Using SevenNet-0 in SevenNet 0.13.0, we look for the biaxial strain in the (001) plane at which Pt8Si7Ge (Pm) has an in-plane stress of -1.5 GPa, give or take 0.3 GPa. Calculations are only available at the following settings: -2.4, -1.2, +1.2 and +2.4 %.

The starting point is +2.4 %, with a result of 2.8 GPa. The value so far is too high. Since more stretching needs more tensile stress, the next setting to try is +1.2 %, which gave 1.4 GPa. A linear estimate based on the last two runs gives about -1.3 %. The closest available choice is -1.2 %, which yields -1.5 GPa. This is close enough to the target of -1.5 GPa, and the search ends after three runs.